Calculations with Quantum ESPRESSO 7.5, using PBE, are performed candidate by candidate in order to find which of 13 crystals of space group P2/m that contain nitrogen has a formation energy of −0.37 eV/atom, within 0.05 eV/atom.

Previous calculations provide the mean nearest-neighbour distance for all of the candidates. These values are given below.

| candidate | mean nearest-neighbour distance (Å) |
|---|---|
| YSc4GaN6 | 2.239 |
| YSc2InN4 | 2.296 |
| LaSc2AlN4 | 2.203 |
| Y6ScInN8 | 2.395 |
| FeMo3N4 | 2.131 |
| NbCrMo2N4 | 2.129 |
| HfMo3N4 | 2.194 |
| TaMo3N4 | 2.190 |
| ZrMo3N4 | 2.189 |
| Hf2CN | 2.288 |
| YSc2AlN4 | 2.228 |
| Zr2HfN3 | 2.273 |
| SrMgZnN2 | 2.244 |

Among crystals of space group P2/m that contain nitrogen, a larger mean nearest-neighbour distance has generally gone together with a lower formation energy in earlier results. The search makes use of this.

Starting with YSc2InN4, one obtains a formation energy of −1.27 eV/atom. The value lies below the target, and ZrMo3N4, whose mean nearest-neighbour distance of 2.189 Å is smaller, is tried next. The result is −0.66 eV/atom. On a linear estimate from the last two results, the target corresponds to a mean nearest-neighbour distance of roughly 2.138 Å. The closest remaining candidate is FeMo3N4, at 2.131 Å, which yields −0.26 eV/atom. With three runs completed, the search has to be left unresolved. Its guiding rule and the results to date would place the mean nearest-neighbour distance of the wanted crystal between 2.131 Å and 2.189 Å, a window that none of the candidates not yet tried occupies. The nearest approach was FeMo3N4's −0.26 eV/atom.